### Zn4SeS3 (Pm): finding the share of Zn replaced by Ga that gives the wanted maximum gap near the Fermi level

The question is at what share of Zn replaced by Ga the maximum gap near the Fermi level of Zn4SeS3 (Pm) reaches 0.7 eV, to within 0.1 eV. It is answered by calculations with PBE in VASP. For reference, the available settings are 0, 6.25, 12.5 and 25 %, and no others.

A first calculation at 12.5 % comes out at 1.0 eV. As the value is too high and a single run gives no direction, the next run is at 0 %. It comes out at 1.7 eV. The last step went the wrong way, so the next run is at 25 %, on the other side. It gives 0.7 eV. That is within the tolerance of the target, so the search stops here after three runs.